## Finding the biaxial strain in the (111) plane that gives ScN (rock salt) a chosen volume per atom

I tried to determine the biaxial strain in the (111) plane at which ScN (rock salt) reaches a volume per atom of 11.540 Å³, allowing a deviation of 0.030 Å³. All runs were done with PBE in VASP. Runs were possible only at 0, +1, +2 and +3 %, so I had to choose from these values.

The first calculation was at +1 %, and the result was 11.711 Å³. Because stretching a crystal usually gives it more volume, and my value was too high, I tried 0 % next and obtained 11.528 Å³.

That is close enough to the target of 11.540 Å³, and the search ended after two runs. From an interpolation between the runs, 11.540 Å³ itself would be reached at about +0.07 %.